At which shear strain between [001] and [010] does the band gap of SiGe (Cm) reach 0.380 eV, within 0.006 eV? Calculations with PBEsol in SIESTA answer this. The available runs use 0, +0.75, +1.5 and +2.25 %, and nothing lies in between.

We start at 0 % and obtain 0.500 eV. The search starts at the end of the available range, but the value there is too high. As a result, every remaining candidate lies on one side, and +0.75 % comes next. It yields 0.482 eV.

We continue in the same direction to +1.5 %, since the last step did not go far enough. The result is 0.436 eV. A linear estimate from the last two runs puts the target near +2.41 %. We run the nearest available setting, +2.25 %, and obtain 0.376 eV. The result falls within the tolerance, which completes the search.